The question here is which biaxial strain in the (11-20) plane brings the volume per atom of AlN (wurtzite) to 10.04 Å³, with a tolerance of 0.02 Å³. The runs were done with LDA in ABINIT 10.8.3. The set of possible settings is limited to -2.4, -1.6, -0.8 and 0 %.

The first run, at -1.6 %, gives 9.94 Å³. The current result is too low. We know that stretching a crystal usually gives it more volume, so we move to 0 %, and the value there is 10.15 Å³.

From the last two runs, a linear estimate places the target at about -0.84 %. At -0.8 %, the nearest available setting, we obtain 10.04 Å³. This meets the target of 10.04 Å³ within the tolerance, so no further runs are needed. In total the search took three runs.

For reference, here are all the runs in the order they were carried out.

```
strain (%),volume per atom (Å³)
-1.6,9.94
0,10.15
-0.8,10.04
```